The aim is to identify, among 11 crystals that contain phosphorus, one with a volume per atom of 14.089 Å³ within 0.500 Å³. The candidates are calculated one after the other with PBEsol in VASP.

The table below lists the known mean atomic mass of each candidate.

```
candidate	mean atomic mass (u)
AlIn2SbP2 (P3m1)	73.39
Al4In2As5P (P3m1)	61.93
AlGa2Sb2P (P3m1)	73.49
Ga5As4P (Cm)	67.93
Ga2In4Sb3P3 (P3m1)	88.08
AlGaB2P4 (P-42m)	30.28
Ca2Ni6P5 (I4/mmm)	45.17
Al3AsPN (P3m1)	33.47
GaInSbP (I2_12_12_1)	84.32
Ge4P5N3 (R3)	40.62
In4PN3 (P-43m)	66.53
```

In earlier results for crystals that contain phosphorus, the volume per atom mostly rises with the mean atomic mass, a higher mean atomic mass going with a larger volume per atom. This trend guides the selection.

1. As the first candidate, Al4In2As5P is taken. Its volume per atom comes out as 19.285 Å³.
2. Since the value exceeds the target, a candidate with a lower mean atomic mass is chosen, namely Ge4P5N3 (40.62 u). The calculation yields 13.901 Å³.

With this, the crystal that was sought has been found.